For Nb2C (CdI2 type), the share of Nb replaced by Hf is sought at which the volume per atom equals 13.866 Å³ to within 0.100 Å³. The runs were made in the unnamed plane-wave code with HSE06. For this question, results can be obtained at 0, 33.3, 50, 83.3 and 100 % only.

A first run was made at 83.3 %, giving 16.088 Å³. The result is too high. Since one run does not show which way to go, a second run was made at 33.3 %, giving 14.595 Å³. The linear estimate based on the last two runs is about 9 %. Since 0 % is the nearest available setting, it was chosen, giving 13.893 Å³. As the target is reached within the tolerance, the search is stopped. Three runs were made in all.